# Locating the biaxial strain in the (010) plane at which ZnHgS2 (Cm) attains a target volume per atom

At which biaxial strain in the (010) plane does ZnHgS2 (Cm) attain a volume per atom of 22.478 Å³ (tolerance 0.030 Å³)? This is addressed with r2SCAN calculations performed in VASP 6.6.1. Calculations are available only at the following settings: -1.5, -0.75, 0, +0.75 and +1.5 %.

Starting at +1.5 %, the calculation returns 22.988 Å³. The current value is too high. Since stretching a crystal usually gives it more volume, the next run uses 0 % and gives 22.645 Å³. A linear fit to the two most recent results places the target near -0.73 %. At -0.75 %, the nearest setting available, the result is 22.486 Å³. This lies within the tolerance, and the search ends.

The following table gives each run described above, in the order in which it was made.

```
strain (%)  volume per atom (Å³)
1.5                       22.988
0                         22.645
-0.75                     22.486
```